This section searches 12 crystals of space group Pm that contain phosphorus for a Young's modulus of 65.4 GPa within 2.0 GPa, calculating one candidate at a time with MACE-MPA-0 in MACE.

The mean nearest-neighbour distance of each candidate is known from earlier calculations and is listed in the following table.

| candidate | mean nearest-neighbour distance (Å) |
|---|---|
| Ga3InSbAs2P | 2.5074 |
| In3SbAsP | 2.6604 |
| In4SbAs2P | 2.6586 |
| Al2In2AsP3 | 2.4510 |
| Ta2NbPN2 | 2.1864 |
| AlIn2P2N | 2.2388 |
| GaIn3SbAs2P | 2.5720 |
| Al4As3P | 2.4358 |
| Al2InBSb2AsP | 2.3694 |
| Ga4Sb2AsP | 2.4811 |
| AlSb3As2P2 | 2.5591 |
| TaNb3P4 | 2.4379 |

Within crystals of space group Pm that contain phosphorus, those with a larger mean nearest-neighbour distance have in earlier results mostly shown a lower Young's modulus. The next candidate is chosen with this in mind. Al4As3P is calculated first and gives 91.7 GPa. Too high a result calls for a larger mean nearest-neighbour distance. The candidate GaIn3SbAs2P, at 2.5720 Å, gives 59.5 GPa. A linear estimate from the last two results puts the target near a mean nearest-neighbour distance of 2.5470 Å. The closest remaining candidate is AlSb3As2P2, with 2.5591 Å, which yields 40.5 GPa. Contrary to expectation, the calculation for AlSb3As2P2 moves the result away from the target. The mean nearest-neighbour distance is therefore not decisive by itself. The search is continued. Being below the target, the result points to a crystal with a smaller mean nearest-neighbour distance. For Al2In2AsP3, with 2.4510 Å, the calculation gives 87.5 GPa. Joining the two most recent results by a straight line indicates a mean nearest-neighbour distance of about 2.5018 Å. Among those left, Ga3InSbAs2P (2.5074 Å) lies nearest and gives 66.2 GPa. The crystal sought has thereby been found, after five runs in total.